# Finding the share of Zn replaced by Mg that gives Zn5CdTe6 (Cm) a chosen formation energy

This section asks what share of Zn replaced by Mg brings the formation energy of Zn5CdTe6 (Cm) to -0.561 eV/atom. A tolerance of 0.020 eV/atom applies, and the calculations use r2SCAN in GPAW 26.7.0. Calculations are available only at 0, 20, 60, 80 and 100 %.

Starting at 60 %, the calculation returns -0.798 eV/atom. The result lies below the target. A single run gives no direction, so the next run is at 0 %. This yields -0.559 eV/atom. With this value the target is reached within the tolerance. The search is complete.